# Screening crystals with the Heusler structure that contain thallium for a specified volume per atom

The aim here is to identify, among 9 crystals with the Heusler structure that contain thallium, a crystal whose volume per atom equals 18.544 Å³ within 0.400 Å³. Candidates are calculated one after another with r2SCAN in VASP 6.6.1.

For each candidate, the mean atomic mass is already available and is listed below.

\begin{tabular}{lr}
\hline
candidate & mean atomic mass (u) \\
\hline
Li2TlSb & 85.0 \\
YTlAu2 & 171.8 \\
LiMg2Tl & 65.0 \\
Lu2TlAg & 165.5 \\
TlAuPd2 & 153.5 \\
LaTlHg2 & 186.1 \\
SrTlHg2 & 173.3 \\
Li2MgTl & 60.6 \\
Li2TlAg & 81.5 \\
\hline
\end{tabular}

Previous results for crystals with the Heusler structure that contain thallium indicate that the volume per atom is mostly larger where the mean atomic mass is higher. This relation informs the selection.

The first candidate is YTlAu2, for which the volume per atom comes out as 21.848 Å³. Since the value exceeds the target, the next candidate should have a lower mean atomic mass. The choice falls on Lu2TlAg (165.5 u), which gives 23.826 Å³. Contrary to the rule of thumb, the calculation for Lu2TlAg moves the result away from the target, so factors other than the mean atomic mass must play a part. The search continues. Since the value exceeds the target, the next candidate should have a lower mean atomic mass. The choice falls on Li2TlSb (85.0 u), which gives 21.761 Å³. To lower the result, the search moves to a lower mean atomic mass, selecting Li2MgTl (60.6 u). The value obtained is 18.623 Å³. This crystal thus satisfies the criterion, and the search ends here.